Maximum atomic spin moment across crystals of space group R3m that contain tellurium: looking for a match

Question for this entry: which of the 10 crystals of space group R3m that contain tellurium reaches a maximum atomic spin moment of 2.9 μB (within 0.1 μB)? Each candidate gets its own PBEsol calculation in VASP 6.6.1.

Listing the mean nearest-neighbour distance of each candidate, taken from calculations done before:

```json
[
  {"candidate": "MnGeTeSe", "mean nearest-neighbour distance (Å)": 2.75},
  {"candidate": "CrGeTeSe", "mean nearest-neighbour distance (Å)": 2.72},
  {"candidate": "CrCdTeSe", "mean nearest-neighbour distance (Å)": 2.59},
  {"candidate": "ZnFeTe2", "mean nearest-neighbour distance (Å)": 2.57},
  {"candidate": "CoPdTeO", "mean nearest-neighbour distance (Å)": 2.10},
  {"candidate": "CrPbTeS", "mean nearest-neighbour distance (Å)": 2.68},
  {"candidate": "FeCuTeSe", "mean nearest-neighbour distance (Å)": 2.55},
  {"candidate": "Mn4PbTe4Se", "mean nearest-neighbour distance (Å)": 2.67},
  {"candidate": "MnHgTe2", "mean nearest-neighbour distance (Å)": 2.72},
  {"candidate": "ZnCoTe2", "mean nearest-neighbour distance (Å)": 2.50}
]
```

Earlier results for crystals of space group R3m that contain tellurium show that those with a larger mean nearest-neighbour distance mostly have a larger maximum atomic spin moment. I use this to choose the next candidate.

I started with MnHgTe2 and got 4.2 μB. Too high. I moved to ZnCoTe2, whose mean nearest-neighbour distance is smaller (2.50 Å), and got 1.3 μB. The linear estimate from the last two results is a mean nearest-neighbour distance of about 2.62 Å. The closest remaining candidate is CrCdTeSe, at 2.59 Å, which gives 3.6 μB. By a straight line through the last two points, the target lies at a mean nearest-neighbour distance of about 2.56 Å. Of the candidates left, ZnFeTe2 is closest with 2.57 Å. It gives 2.9 μB. Good enough: this crystal meets the target, and it took four runs.